## Selection of a crystal by density of states near the Fermi level from crystals that contain niobium

The search concerns 12 crystals that contain niobium, of which one with a density of states near the Fermi level of 0.49 states/eV per atom (within 0.05 states/eV per atom) is wanted. Each density of states near the Fermi level is calculated separately with PBE in FLEUR. The crystal structures had been relaxed beforehand with r2SCAN.

Values of the mean atomic mass are known for all candidates and are summarised below.

| candidate | mean atomic mass (u) |
|---|---|
| Ta2NbWC4 (P-6m2) | 85.8 |
| Nb3Sn (Pm-3n) | 99.4 |
| NbAu (P4/nmm) | 144.9 |
| TaNb2C3 (Immm) | 67.1 |
| TaNb (P4/nmm) | 136.9 |
| NbW2CN2 (Pm) | 83.4 |
| Ta5Nb (P2/m) | 166.3 |
| Ti3NbSi4 (Pmmm) | 43.6 |
| Ti2NbMoC4 (P2/m) | 41.6 |
| HfTiNb2C2N2 (P3m1) | 58.0 |
| NbMoN2 (P6_3/mmc) | 54.2 |
| TiTaNbN3 (P3m1) | 60.6 |

Earlier results for crystals that contain niobium indicate that a higher mean atomic mass mostly comes with a higher density of states near the Fermi level, and the candidates are chosen with this in mind.

For NbMoN2, taken first, the density of states near the Fermi level is found to be 0.29 states/eV per atom.

The result falls short of the target, and a candidate with a higher mean atomic mass is therefore chosen, namely TaNb2C3 (67.1 u). It yields 0.34 states/eV per atom.

Linear estimation from the last two results gives a mean atomic mass of about 105.8 u. The nearest remaining candidate, Nb3Sn (99.4 u), is calculated and gives 1.47 states/eV per atom.

This is too high, so a crystal with a lower mean atomic mass is taken next: NbW2CN2, with 83.4 u. It gives 0.35 states/eV per atom.

The last two results, joined by a straight line, suggest a mean atomic mass of about 85.4 u. Among those left, Ta2NbWC4 (85.8 u) is closest, and it gives 0.66 states/eV per atom.

From the results so far and the rule that guided the search, the wanted crystal is expected to have a mean atomic mass between 83.4 u and 85.8 u. No untried candidate falls in this range, so the search is ended here. The closest result was obtained for NbW2CN2, with 0.35 states/eV per atom.